Selecting among crystals of space group I4/mmm by c-axis Drude plasma energy

Among 10 crystals of space group I4/mmm, we seek one with a c-axis Drude plasma energy of 10.6 eV, allowing a deviation of 0.2 eV. Each candidate is calculated separately with PBEsol, using the unnamed code. Earlier calculations supply the Fermi velocity of the candidates, and the table below gathers these values.

| candidate | mean Fermi velocity (×10⁵ m/s) |
|---|---|
| AgAu2 | 11.9 |
| Nb2Mo | 5.6 |
| AlCuPt2 | 9.5 |
| Ti2Mo | 2.6 |
| V2Mo | 4.1 |
| InAu2 | 11.2 |
| Hf2Mo | 3.2 |
| Au2Pd | 9.2 |
| AlCuPd2 | 10.0 |
| In | 16.1 |

Earlier results for crystals of space group I4/mmm show that those with a higher Fermi velocity mostly have a higher c-axis Drude plasma energy, and this guided the choice of candidates.

Calculating AlCuPt2 first yields a c-axis Drude plasma energy of 8.3 eV. The result is too low. A crystal with a higher Fermi velocity is chosen next, namely In, with 16.1 ×10⁵ m/s, and the calculation gives 10.6 eV. With this the search ended, since this crystal meets the target of 10.6 eV, after two runs in total.